The question is which biaxial strain in the (0001) plane brings the mean nearest-neighbour distance of W2Mo2Se3S5 (P3m1) to 2.429 Å, within 0.002 Å. Calculations with PBE+D3(BJ) in VASP answer it. The available settings are limited to -3, -1.5, 0, +1.5 and +3 %.

At 0 % the result is 2.448 Å. The value is too high. Since stretching a crystal usually moves its atoms apart, the next setting is −3 %, which gives 2.430 Å. The result lies within tolerance. Total: two runs.